The aim is to find which of 14 crystals that contain phosphorus has a maximum zone-centre phonon frequency without LO shift of 363.0 cm⁻¹, within 10.0 cm⁻¹. The maximum zone-centre phonon frequency without LO shift is calculated for one candidate at a time with PET-MAD-S 1.6 in UPET. The table below lists the bulk modulus of each candidate as obtained in earlier calculations.

| candidate | bulk modulus (GPa) |
|---|---|
| Al2GaP3 (Imm2) | 79.69 |
| GaIn4P5 (R3m) | 66.60 |
| In3As2P (Imm2) | 58.56 |
| Ga2PN (P-4m2) | 122.67 |
| AlIn5As2P4 (P3m1) | 58.76 |
| Ga3P2N (P3m1) | 100.76 |
| Zn2HgSn3P6 (P-4m2) | 65.69 |
| Sc3GaP4 (Cm) | 71.88 |
| CuSiP2 (I-42d) | 92.97 |
| GaB3P4 (Cm) | 138.74 |
| In4AsP2N (R3m) | 70.62 |
| Ca4NbPS8 (C2/m) | 56.74 |
| ZnRuP2 (R3m) | 97.19 |
| AlP (wurtzite) | 81.74 |

Earlier results for crystals that contain phosphorus show that a higher bulk modulus mostly goes with a higher maximum zone-centre phonon frequency without LO shift. This tendency guided the choice of candidates.

For the first candidate, Zn2HgSn3P6, the maximum zone-centre phonon frequency without LO shift comes out as 348.4 cm⁻¹.

The value falls short of the target. The next candidate therefore has a higher bulk modulus: In4AsP2N, at 70.62 GPa, which gives 517.7 cm⁻¹.

A straight line through the last two results puts the target at a bulk modulus of about 66.12 GPa. Of the remaining candidates, GaIn4P5 comes nearest, with 66.60 GPa, and gives 364.2 cm⁻¹.

Its value lies within the tolerance, and it is thus the crystal sought.